At which pressure does the band gap of Rb12IBr10Cl (C2/m) reach 4.3 eV, within 0.1 eV? I answered this with TPSS calculations in Quantum ESPRESSO. The crystal structures were relaxed with r2SCAN before these calculations. Runs are possible at 0, 1.5, 3 and 4.5 GPa and at no other settings.

At 0 GPa the result is 4.1 eV.

The next run uses 3 GPa and gives 4.5 eV. I chose it because the first run, made at the extreme setting, gave a result that was too low, so only settings on one side were left.

A straight line through the last two runs reaches the target at about 1.5 GPa. The nearest setting available is 1.5 GPa, which gives 4.3 eV.

The target of 4.3 eV is met within the tolerance, and the search stops.

For reference, I have collected all of these runs below in the order I ran them.

```
pressure (GPa)  band gap (eV)
0                         4.1
3                         4.5
1.5                       4.3
```